### Search among crystals of space group Cm for a target minimum direct gap

Which of 13 crystals of space group Cm has a minimum direct gap of 1.837 eV, within 0.060 eV? To answer this, optB88-vdW calculations in SIESTA were run for one candidate at a time.

Earlier calculations had already given the mean nearest-neighbour distance for every candidate. These values are shown in the table.

| candidate | mean nearest-neighbour distance (Å) |
|---|---|
| Na2HgSnSe3S | 2.6554 |
| NbVO5 | 1.7840 |
| Li2HgSnSe3S | 2.4991 |
| GeBiSbTe4 | 3.0229 |
| GeBiSbSe4 | 2.8236 |
| Ga3AlN4 | 1.9416 |
| Y3AlN4 | 2.1034 |
| Ge7SnTe8 | 2.8941 |
| Ge7SnSe8 | 2.6461 |
| AlGaIn2O6 | 1.9685 |
| Al2TeSe | 2.5590 |
| Cd6Se5S | 2.6495 |
| Al4PN3 | 1.9818 |

Among crystals of space group Cm, a larger mean nearest-neighbour distance had mostly gone with a smaller minimum direct gap in earlier results. The search used this as a guide, within crystals of space group Cm only.

1. The first candidate was Cd6Se5S, with a calculated minimum direct gap of 0.536 eV.
2. Since the value fell short of the target, NbVO5 was chosen for its smaller mean nearest-neighbour distance of 1.7840 Å. Its result was 1.852 eV.

This was the crystal sought, and the search for 1.837 eV ended after two runs.